Which of the 14 arsenic-doped crystals has a maximum gap near the Fermi level of 3.042 eV, to within 0.100 eV? The maximum gap near the Fermi level is calculated for one candidate at a time with PBEsol in Quantum ESPRESSO.

For reference, the table below lists the distance to the site's neighbours of every candidate, taken from earlier calculations.

| candidate | crystal structure | defect | mean distance to neighbours (Å) |
|---|---|---|---|
| AlN | rock salt | As-doped, cell of 54 atoms | 2.2395 |
| InP | zinc blende | As-doped, cell of 32 atoms | 2.5306 |
| SnO2 | I4_1/amd | As-doped, cell of 30 atoms | 2.5267 |
| Hf2SN2 | P6_3/mmc | As-doped, cell of 30 atoms | 2.9823 |
| TiC | zinc blende | As-doped, cell of 32 atoms | 2.4433 |
| NbPO5 | P4/nmm | As-doped, cell of 28 atoms | 1.6935 |
| Cd4TeS3 | P-43m | As-doped, cell of 32 atoms | 2.5878 |
| YGa4InN6 | P3m1 | As-doped, cell of 36 atoms | 2.4173 |
| CsAuTe | Pmma | As-doped, −2.4% biaxial strain in the (001) plane, cell of 24 atoms | 2.4284 |
| Si5Ge | P2/m | As-doped, cell of 24 atoms | 2.4496 |
| Cd2TeSe | P3m1 | As-doped, cell of 36 atoms | 2.5775 |
| ZnCd3Se4 | P-43m | As-doped, cell of 32 atoms | 2.5255 |
| SiO2 | C2 | As-doped, cell of 36 atoms | 2.2843 |
| BaCd2P2 | P-3m1 | As-doped, cell of 30 atoms | 2.7322 |

In earlier results for arsenic-doped crystals, crystals whose distance to the site's neighbours is larger mostly have a maximum gap near the Fermi level that is smaller. This trend steers the search.

The first candidate is As-doped Hf2SN2, with a calculated maximum gap near the Fermi level of 0.760 eV.

The last result is short of the target, so the search moves to As-doped YGa4InN6, which has a smaller distance to the site's neighbours (2.4173 Å). It returns 0.764 eV.

Since the value is too low, As-doped NbPO5 is tried next because of its smaller distance to the site's neighbours of 1.6935 Å. Its result is 3.267 eV.

Since the value is too high, As-doped AlN is tried next because of its larger distance to the site's neighbours of 2.2395 Å. Its result is 2.988 eV.

As this falls within the tolerance, the search ends with this crystal after four runs.